I had 13 crystals that contain hafnium and wanted one with a shear modulus of 134.4 GPa, give or take 4.0 GPa. Using PET-OMat-S in UPET, I calculated the shear modulus for one candidate after another.

For each candidate, the formation energy is known from earlier calculations. Here are the values.

```
candidate     structure  formation energy (eV/atom)
HfTiNbN3           P3m1                     −1.5119
HfW5N6            P-6m2                     −0.2763
Zr2HfTaNb2N6       P3m1                     −1.3839
HfMn6Ga6         P6/mmm                     −0.2153
HfAl3            I4/mmm                     −0.3811
Zr5Hf2N7           C2/m                     −1.8213
ZrHfTi4N6          P3m1                     −1.7610
HfTi4Ta2VSi8       Cmmm                     −0.4028
HfTiNb2C4           R3m                     −0.7427
HfTaNbC3          P-3m1                     −0.7531
HfNb4N5            C2/m                     −1.1354
Hf3Ru3BiP2          P-6                     −0.6796
HfCo3C            Pm-3m                     −0.2638
```

To pick the next candidate, I leaned on a pattern seen in earlier results for crystals that contain hafnium: where the formation energy is higher, the shear modulus is mostly lower.

I began with HfTiNb2C4 and got 168.6 GPa.

Since the value is too high, I chose HfW5N6, with a formation energy of −0.2763 eV/atom, which is higher. The result is 136.0 GPa.

This crystal fits the target of 134.4 GPa, and I stopped there after two runs.